**Search for the share of Cd replaced by Mg that gives Cd4HgSe4S (R3m) the wanted mean nearest-neighbour distance**

For Cd4HgSe4S (R3m), the share of Cd replaced by Mg was sought at which the calculated mean nearest-neighbour distance equals 2.563 Å within 0.002 Å. All runs used PET-OMAD-S in UPET. Runs are restricted to 0, 37.5, 50, 75 and 100 %.

A value of 2.544 Å is obtained in the first run, at 100 %.

Here the opening run sat at a limit of the range and came out too low. The search therefore turns to the remaining side, where 50 % gives 2.562 Å. That is close enough to 2.563 Å, and the search concludes after two runs.